The question here is at which biaxial strain in the (001) plane the mean nearest-neighbour distance of Na3FeO4 (Pmn2_1) reaches 1.910 Å, within 0.001 Å. We answer it with calculations using LDA in Quantum ESPRESSO. Results can be looked up for the settings -0.8, 0, +0.8 and +1.6 %, but not for any intermediate setting.

A first calculation at 0 % yields 1.917 Å. The value so far is too high. Since stretching a crystal usually moves its atoms apart, the next run moves to -0.8 %, which gives 1.911 Å. This meets the target within the tolerance. In total the search took two runs.